Out of 14 crystals of four elements, one with an elastic constant C44 of 34 GPa is sought, within 3 GPa. Each candidate is calculated in turn with PBE in CP2K.

Earlier calculations give the mean nearest-neighbour distance for each candidate, as listed below.

| candidate | mean nearest-neighbour distance (Å) |
|---|---|
| LaYMgOs (F-43m) | 3.16 |
| ZrTiPb2O6 (P4/mmm) | 2.16 |
| GaInCdSe4 (I-4) | 2.53 |
| LaSc2S4Cl (P4/mmm) | 2.56 |
| CsTlBrCl (P4mm) | 3.23 |
| LiCuIBr (R3m) | 2.57 |
| LaTi2S4I (P4/mmm) | 2.50 |
| AlBSbAs (R3m) | 2.25 |
| YNbGe2O8 (I-4) | 1.87 |
| KScTeS (R3m) | 2.87 |
| LiCuBrF (R3m) | 2.18 |
| AlIn2P2N (P3m1) | 2.31 |
| YGa2InN4 (P-42m) | 2.07 |
| AlBPN (P3m1) | 1.78 |

The search relies on a trend seen in earlier results for crystals of four elements. Those with a larger mean nearest-neighbour distance mostly have a lower elastic constant C44.

First comes YNbGe2O8, with an elastic constant C44 of 47 GPa.

The result is above the target. A crystal with a larger mean nearest-neighbour distance is next, YGa2InN4 at 2.07 Å, and it gives 60 GPa.

The value for YGa2InN4 moved the wrong way. The rule of thumb based on the mean nearest-neighbour distance is only a guide, and the search continues. Since the value is too high, LaTi2S4I is chosen next for its larger mean nearest-neighbour distance, 2.50 Å. It gives 16 GPa.

A straight line through the last two results reaches the target at a mean nearest-neighbour distance near 2.32 Å. Next is AlIn2P2N, closest at 2.31 Å, which gives 33 GPa.

This crystal meets the target, which ends the search after four runs.